The bulk modulus of 11 crystals that contain silver is calculated one by one with PET-MAD-S 1.6 (UPET) until one reaches 45.2 GPa within 2.0 GPa.

Earlier calculations give the following formation energy for the candidates.

```
candidate	structure	formation energy (eV/atom)
K4AgAuAs2	C2/m	-0.5753
K2AgF4	I4/mmm	-2.2999
LiAl2AgSe4	I-4	-1.0068
CaAg2IN	P4/mmm	-0.3270
Ag6SnBi	Pmm2	0.0585
Al7Ag	Cmmm	-0.0024
LiInAg2	Heusler	-0.2138
Ti2AlAg	P3m1	-0.0542
ZnAg3	Imm2	-0.0152
TiCuAgRu	I-4m2	-0.1127
Ba2Ag2BiAs	P-3m1	-0.8601
```

Guide for the search: in earlier results for crystals that contain silver, bulk modulus mostly rises with formation energy, a higher formation energy going with a higher bulk modulus.

First candidate: TiCuAgRu. Bulk modulus: 158.3 GPa. Too high, so the search moves to a lower formation energy. K2AgF4, with -2.2999 eV/atom, gives 44.9 GPa. That meets the target of 45.2 GPa, so this crystal is the one looked for. Stopped after two runs.